## Tuning the minimum direct gap of AlInAsP (Pmm2) through the biaxial strain in the (001) plane

Our question concerns AlInAsP (Pmm2): what biaxial strain in the (001) plane brings its minimum direct gap to 0.869 eV, give or take 0.003 eV? To find out, we run PBEsol calculations in VASP 6.6.1. The structures entering these calculations come from an earlier relaxation with PBE. The set of possible settings is fixed: runs can be made at -3, -1.5, 0, +1.5 and +3 %, but not at any other value.

A first run at 0 % gives a value of 0.831 eV. The value lies below the target. Since one run does not show the direction, we try +1.5 % next, which gives 0.793 eV. A straight line through the last two runs reaches the target at about −1.5 %. The nearest available setting is −1.5 %, and it gives 0.859 eV. The direction was right, the distance too small. Going on to −3 %, we get 0.875 eV. Since −3 % and −1.5 % are neighbouring settings and neither of their results comes within the tolerance of the target, there is nothing left to try, even though the target of 0.869 eV lies between them. We therefore record −3 %, with 0.875 eV, as the closest setting, and note that linear interpolation puts the target at about −2.4 %.